Among 10 crystals that contain manganese, which one has a maximum atomic spin moment of 3.956 μB? The tolerance is 0.060 μB. Candidates are calculated one after another with r2SCAN in VASP 6.6.1. Earlier calculations give the volume per atom for every candidate. The following table lists them.

| candidate | structure | volume per atom (Å³) |
|---|---|---|
| Mn5AlSi4 | P4/mmm | 11.6 |
| MnNF | Pmn2_1 | 10.0 |
| MnAg2Si | Heusler | 16.1 |
| MnPt | R-3m | 15.1 |
| Mn2FePd4Pt | Pmm2 | 14.7 |
| Mn3Fe3Sb2P | P-6 | 14.6 |
| MnCoRhGe | F-43m | 12.8 |
| MnAl2 | fluorite | 17.6 |
| MnIr | P4/mmm | 13.8 |
| MnNi9PdPt | P4mm | 11.6 |

Within crystals that contain manganese, the volumes per atom and maximum atomic spin moments from earlier results mostly rise together. A larger volume per atom thus points to a larger maximum atomic spin moment. This guides which candidate is tried next.

The first candidate is MnIr. Its maximum atomic spin moment comes out as 3.408 μB. The target is higher than this result. A candidate with a larger volume per atom is therefore chosen. MnAg2Si, at 16.1 Å³, gives 4.136 μB. A straight line through the last two results puts the target at a volume per atom of about 15.5 Å³. Of the crystals left, MnPt comes nearest with 15.1 Å³, and it gives 3.931 μB. The tolerance is met by this crystal. The search took three runs in total.